It was to be found which of 16 crystals that contain gallium reaches a band gap of 3.546 eV, within 0.100 eV. For this, the candidates were calculated one at a time with PBE0@PBE, using GPAW. The crystal structures had been relaxed with PBE before these calculations were made. The following table lists the mean atomic mass of each candidate, as already known:

```
candidate     structure  mean atomic mass (u)
AlGaO3               Cm                    29
AlGa2As2P          P3m1                    58
GaAlN2            P-6m2                    31
GaPb3PO7         P6_3mc                    70
AlGa3P4            Amm2                    45
Ga2O3              Ia-3                    37
Al2Ga4AsP2N3         C2                    43
Al2GaP3              Cm                    36
Ga2CdO4          spinel                    45
GaB3As4           P-43m                    50
Al5GaP6            P31m                    33
Al2GaAsP2          Imm2                    43
Ga3InP4              Pm                    56
GaAlN2              R3m                    31
AlGaIn2N4            Cm                    48
Ga3InN4              Pm                    48
```

The candidates were chosen with the help of earlier results for crystals that contain gallium, in which a higher mean atomic mass mostly goes together with a smaller band gap.

First, GaB3As4 was calculated, with a result of 1.751 eV.

Too low, so the search moved to a lower mean atomic mass, choosing GaAlN2 (P-6m2) at 31 u. It gave 3.491 eV.

This lies within the tolerance, and the search was stopped after two runs, with this crystal as the result.